For Li3P (P6_3/mmc), where does the mean nearest-neighbour distance hit 2.465 Å, to within 0.001 Å, as we vary the biaxial strain in the (11-20) plane? We find out with PBEsol in VASP. We're limited here, because the only settings available for a run are 0, +0.5, +1 and +1.5 %.

First we try 0 %. That gives 2.458 Å.
The value so far is too low, and since stretching a crystal usually moves its atoms apart, the next setting to try is +1 %, which gives 2.473 Å.
From the last two runs, a straight line suggests about +0.47 %. So +0.5 % is next, being the nearest we have, and it comes out at 2.465 Å.
That is within the tolerance of the target, so the search stops here.